**Tuning the mean nearest-neighbour distance of Si2GeC (P3m1) by changing the thickness of a film with (11-20) faces**

Here we want to know what thickness of a film with (11-20) faces brings the mean nearest-neighbour distance of Si2GeC (P3m1) to 1.9345 Å, within a tolerance of 0.0040 Å. Each step is a calculation with PBE using the unnamed code. In this tutorial, the only settings we can run are 3.5, 5.2, 6.9 and 8.7 Å.

Our first try is at 6.9 Å, and it gives 2.0003 Å. This value is above the target, and one point alone does not show the direction to move. A second run at 3.5 Å gives 1.9328 Å. This result is close enough to the target of 1.9345 Å, and the search stops here after two runs.